Using PBEsol in the unnamed plane-wave code, the biaxial strain in the (001) plane is varied until the mean nearest-neighbour distance of AlWO4 (Cmmm) lies within 0.0020 Å of 1.9115 Å. Runs are possible at -0.75, 0, +0.75 and +1.5 % only, so the answer has to be one of these settings.

The search begins at +0.75 %, with a result of 1.9079 Å. The value so far is too low. Since stretching a crystal usually moves its atoms apart, the next setting is +1.5 %, which gives 1.9178 Å. Between +0.75 % and +1.5 %, two neighbouring settings, the result passes through 1.9115 Å, but neither one lies within the tolerance. The nearest result is 1.9079 Å for +0.75 %. A straight line between them would reach the target at roughly +1.02 %.